Which of 11 crystals with the fluorite structure has a lattice parameter a of 5.171 Å, within 0.080 Å? To find out, I calculated the lattice parameter a for one candidate at a time. I used PBE in VASP.

For all candidates, the mean atomic mass is already available. The following table lists it.

```
candidate  mean atomic mass (u)
BP2                          24
GeSn2                       103
BeH2                          4
SnP2                         60
InAs2                        88
TlAs2                       118
GaAs2                        73
IrSe2                       117
CuI2                        106
HgF2                         80
SnTe2                       125
```

Earlier results for crystals with the fluorite structure show a trend. Those with a higher mean atomic mass mostly have a larger lattice parameter a. We use this to guide the choice.

1. First, SnTe2 is calculated. The result is 7.435 Å.
2. The value lies above the target. A crystal with a lower mean atomic mass is therefore next. This is BP2, at 24 u. The result is 5.298 Å.
3. Following a linear estimate, the target should lie at a mean atomic mass of about 18 u. No remaining crystal is closer to this than BeH2, at 4 u. Its result is 3.950 Å.

After three runs, no matching crystal was found. The search rule and the earlier results set the expected mean atomic mass between 4 u and 24 u. However, no untried candidate has a mean atomic mass in this interval. The nearest result belongs to BP2, with a value of 5.298 Å.